Runs with LAK in VASP are used to find the strain along [1-100] under uniaxial stress at which the volume per atom of InN (wurtzite) equals 16.17 Å³ within 0.01 Å³. Calculations are available only at the following settings: -0.75, 0, +0.75 and +1.5 %.

At 0 %, the result is 16.22 Å³.

The value so far is too high. Since stretching a crystal usually gives it more volume, the next run moves to −0.75 %, which gives 16.17 Å³.

Here the result meets the tolerance, and the search ends.